# Search over biaxial strain in the (001) plane for a target mean nearest-neighbour distance of Sc5InN6 (C2/m)

At which biaxial strain in the (001) plane does the mean nearest-neighbour distance of Sc5InN6 (C2/m) come to 2.2252 Å? The tolerance is 0.0002 Å. Runs are done with PET-MAD-S 1.6+D3(BJ) in UPET 0.3.1. Calculations can be done for 0, +1, +2 and +3 % and for no other settings.

First setting 0 %. The value comes out as 2.2257 Å. An extreme setting was used for the first run. The value it gave was too high. The search can only move one way from there. +1 % came next. It gave 2.2251 Å. This is within the tolerance. The search ends here. By interpolation, the setting for exactly 2.2252 Å is about +0.83 %.